Goal for CoCu (WC type): find the biaxial strain in the (11-20) plane that gives a density of 9.32 g/cm³, to within 0.01 g/cm³. Runs are done in GPAW at the PBEsol level. The available settings are -2.4, -1.6, -0.8 and 0 %, and no others can be run.

Starting at 0 %, the calculation gives 9.24 g/cm³.

Current value too low. As stretching a crystal usually lowers its density, −1.6 % is the setting to try now. It gives 9.39 g/cm³.

On a linear estimate the target lies at about −0.85 %. The closest setting that can be run is −0.8 %: 9.32 g/cm³.

This meets the target of 9.32 g/cm³. Search ends.

The table gives every run from this search, in order of execution.

\begin{tabular}{lr}
\hline
strain (\%) & density (g/cm³) \\
\hline
0 & 9.24 \\
-1.6 & 9.39 \\
-0.8 & 9.32 \\
\hline
\end{tabular}